Choosing biaxial strain in the (10-10) plane to set the strain normal to the plane of SrHfCu10 (P6/mmm)

Question: what biaxial strain in the (10-10) plane gives SrHfCu10 (P6/mmm) a strain normal to the plane of −1.5 %, within 0.2 %? The runs below use SevenNet-l3i5 as implemented in SevenNet 0.13.0. I can run calculations only at the following settings: -1.5, -0.75, +0.75 and +1.5 %.

I start at −0.75 % and obtain 0.8 %.

The value so far is too high. Since a crystal that is stretched in a plane usually gets thinner across it, I moved to +1.5 %, which gives −1.6 %.

That is within the tolerance, so the search ends here.

I estimate by interpolation that exactly −1.5 % corresponds to about +1.406 %.